Which of 13 point defects in crystals that contain scandium has a maximum gap near the Fermi level of 1.09 eV, within 0.08 eV? The maximum gap near the Fermi level is calculated with PBEsol in VASP, one candidate at a time.

Below is the distance to the site's neighbours for each candidate, as found in earlier calculations.

| candidate | crystal structure | defect | mean distance to neighbours (Å) |
|---|---|---|---|
| Sc3Al2GaN6 | Cm | 8.33% O | 2.03 |
| Sc4AlN5 | I4/m | S-doped, cell of 30 atoms | 2.40 |
| ScZnInO4 | R3m | Au-doped, cell of 28 atoms | 2.22 |
| YScGa4N6 | Cm | 25% Zn | 2.00 |
| Sc3InN4 | Cmmm | Al-doped, cell of 32 atoms | 2.16 |
| ScTeI | – | 25% Sb, sheet | 2.87 |
| ScAl3O6 | R3 | Co-doped, cell of 40 atoms | 1.96 |
| ScGaN2 | P-4m2 | 6.25% O | 2.09 |
| ScAl2InS6 | R3 | Hg-doped, cell of 40 atoms | 2.84 |
| Sc2BiClO4 | P4/mmm | 6.25% P | 2.42 |
| YSc2In3N6 | Cm | 8.33% O | 2.39 |
| YScInN3 | P-3m1 | O-doped, cell of 36 atoms | 2.37 |
| Y3Sc2InN6 | P3m1 | Zr-doped, cell of 36 atoms | 2.26 |

Among point defects in crystals that contain scandium, a larger distance to the site's neighbours has mostly gone with a smaller maximum gap near the Fermi level in earlier results. The choice follows this trend. Starting with Co-doped ScAl3O6 gives 2.35 eV. That is too high, so the next candidate has a larger distance to the site's neighbours: Sc2BiClO4 with 6.25% P, at 2.42 Å. It gives 0.96 eV. A linear estimate from the last two results gives a distance to the site's neighbours of about 2.38 Å. The closest remaining candidate is O-doped YScInN3, with 2.37 Å. It gives 1.05 eV. That matches 1.09 eV within the tolerance. The search stops after three runs.